Search among 13 crystals that contain sulfur for a formation energy of -0.41 eV/atom, within 0.03 eV/atom. Each candidate is calculated separately with MACE-MPA-0+D3(BJ), using MACE. Earlier calculations give the volume per atom for each candidate, as listed below.

| candidate | volume per atom (Å³) |
|---|---|
| VCu3S4 (P-43m) | 18.849 |
| ZrHf2Se4S2 (Cm) | 23.270 |
| ZrSnS4 (P3m1) | 22.117 |
| Mg4CdTe4S (Imm2) | 31.196 |
| P8Se11S (P1) | 24.850 |
| Sn4Se3S5 (Cm) | 23.398 |
| GaIn3Te2SeS (Cm) | 30.508 |
| MnCdS2 (Cm) | 23.175 |
| Mg3Zn2Cd3S8 (C2/m) | 17.869 |
| ZnAg2SiS4 (Pc) | 20.549 |
| W3MoSe2S6 (Cm) | 18.510 |
| Bi3SbS6 (R-3m) | 25.258 |
| SnSeS (P3m1) | 23.993 |

Within crystals that contain sulfur, earlier results show that candidates with a larger volume per atom mostly have a higher formation energy. The next candidate is chosen accordingly. The first candidate is Bi3SbS6. Its formation energy comes out at -0.45 eV/atom. The value is below the target. The next candidate, GaIn3Te2SeS, has a larger volume per atom of 30.508 Å³ and yields -0.40 eV/atom. The result is within the tolerance, so this is the crystal that was looked for.